# Crystals of three elements with a given maximum zone-centre phonon frequency without LO shift

Which of 14 crystals of three elements has a maximum zone-centre phonon frequency without LO shift of 435.8 cm⁻¹, within 30.0 cm⁻¹? The maximum zone-centre phonon frequency without LO shift is calculated for one candidate at a time with PBEsol in VASP.

Earlier calculations give the following volumes per atom for the candidates.

```
candidate         structure  volume per atom (Å³)
Cs4SeS4               P-43m                36.759
Ga5Sb4As                R3m                27.378
NbAlO4             P2_12_12                10.140
Cu3SbTe4              I-42m                27.217
KLaTe2                 R-3m                37.682
GeCS4                   I-4                19.042
KZnF3      cubic perovskite                13.367
Al2NiO4              spinel                 9.387
MgSiO3                  R3c                 8.423
TiTaIr2              P4/mmm                15.093
K2PtI6               P4/mnc                36.310
Si7SnC8               F-43m                10.985
CdSe4S               Pmn2_1                32.634
TaNbAs4                  Cm                17.707
```

In earlier results for crystals of three elements, those with a larger volume per atom mostly showed a lower maximum zone-centre phonon frequency without LO shift. Candidates are chosen with this in mind. KLaTe2 is taken first and gives 146.2 cm⁻¹. Since the value is too low, Cu3SbTe4 follows, with its smaller volume per atom of 27.217 Å³. The result is 185.7 cm⁻¹. Too low, so the search turns to a smaller volume per atom, choosing TaNbAs4 (17.707 Å³), which gives 290.2 cm⁻¹. To raise the result, NbAlO4, with a smaller volume per atom of 10.140 Å³, is calculated next: 821.2 cm⁻¹. A straight line through the last two results puts the target at a volume per atom of about 15.632 Å³. Of those left, TiTaIr2 comes nearest (15.093 Å³) and gives 288.6 cm⁻¹. From the last two results, a linear estimate gives a volume per atom of about 13.724 Å³. The closest candidate left is KZnF3 (13.367 Å³), which gives 422.1 cm⁻¹. The search ends here, as this crystal fulfils the requirement.